### Search over strain along [0001] under uniaxial stress for the wanted band gap of Si5SnC6 (P3m1)

The question for Si5SnC6 (P3m1) is at which strain along [0001] under uniaxial stress its band gap reaches 1.83 eV, within 0.01 eV. We are answering it with GFN1-xTB calculations in tblite 0.8.0. Runs are only possible at 0, +0.8, +1.6 and +2.4 %.

The first run, at 0 %, gives 1.98 eV. A value that is too high from the very end of the range narrows things down to one side. Our next run therefore used +0.8 %, and it returned 1.93 eV. Following a straight line through the last two runs, the target should be near +2.40 %. At +2.4 %, the nearest setting available, we get 1.83 eV. This meets the target of 1.83 eV within the tolerance, and the search is finished.